We calculate the minimum direct gap of 10 crystals of space group Cm one by one with PBE in CP2K until one reaches 0.5 eV within 0.1 eV. A relaxation with PBEsol provides the crystal structures for these calculations. Each candidate comes with a known mean atomic mass, listed below.

| candidate | mean atomic mass (u) |
|---|---|
| Si3GeO8 | 23.74 |
| ScInBN3 | 35.43 |
| AlGa5As2P4 | 54.11 |
| GaInBN3 | 39.56 |
| Al2In3SbP4 | 64.41 |
| ZrTi2Pb3O9 | 63.50 |
| YSc2InN4 | 43.71 |
| Mg2SeS | 39.91 |
| YAl2InO6 | 35.37 |
| Si2Ge | 42.93 |

The choice follows a trend from earlier results for crystals of space group Cm: where the mean atomic mass is higher, the minimum direct gap is mostly smaller. The first candidate is ZrTi2Pb3O9, and its minimum direct gap comes out at 2.4 eV. To bring the value down, we take Al2In3SbP4, a crystal with a higher mean atomic mass of 64.41 u. The result is 0.4 eV. With this result the crystal matches 0.5 eV, and the search stops after two runs.